## Finding the biaxial strain in the (001) plane that gives Rb3Na2Br5 (I4/mmm) a chosen band gap

At which biaxial strain in the (001) plane does the band gap of Rb3Na2Br5 (I4/mmm) reach 3.675 eV, within 0.006 eV? Calculations with PBE in the unnamed code answer this. Calculations are available only at 0, +1.5, +3 and +4.5 %.

The first run is made at 0 %. The result is 3.799 eV. A result that is too high at an extreme setting leaves settings on one side only. The search therefore continued with +1.5 %. This run gave 3.769 eV.

The direction was right, but the step was too short. A run at +3 % follows. The result is 3.722 eV. A linear estimate from the last two runs puts the target near +4.5 %. The closest setting is +4.5 %, which gives 3.677 eV. The value is within the tolerance of the target, so the search stopped.